## Screening crystals of space group P-42m for a target minimum optical phonon frequency

The target is a minimum optical phonon frequency of 172 cm⁻¹ within 6 cm⁻¹. Candidates are 10 crystals of space group P-42m, calculated successively with PET-MAD-S 1.6 in UPET 0.3.1. Previously calculated bulk moduli of the candidates are given below.

```
candidate   bulk modulus (GPa)
Ga4Sb2AsP                58.22
Si14GeSn                 81.63
Cu2AuAsSe4               65.32
B4Sb2AsP                126.13
Mg5Cd3S8                 59.49
ScAlGa2N4               179.00
TaNbCu6Te8               33.93
YAlGa2N4                166.42
Tl5CuSe8                 28.93
ScAl2GaN4               181.39
```

For crystals of space group P-42m, earlier results link a higher bulk modulus mostly to a higher minimum optical phonon frequency. This guides the selection.

1. We start with Ga4Sb2AsP, whose minimum optical phonon frequency comes out as 66 cm⁻¹.
2. Since the value lies below the target, we turn to YAlGa2N4, whose bulk modulus is higher at 166.42 GPa. It gives 179 cm⁻¹.
3. Too high. A lower bulk modulus is needed, so B4Sb2AsP (bulk modulus 126.13 GPa) is calculated, giving 127 cm⁻¹.

No untried candidate has a bulk modulus between 126.13 GPa and 166.42 GPa, the interval implied by the results so far and by the rule guiding the search. The search therefore ends without a match. The closest result is 179 cm⁻¹, for YAlGa2N4.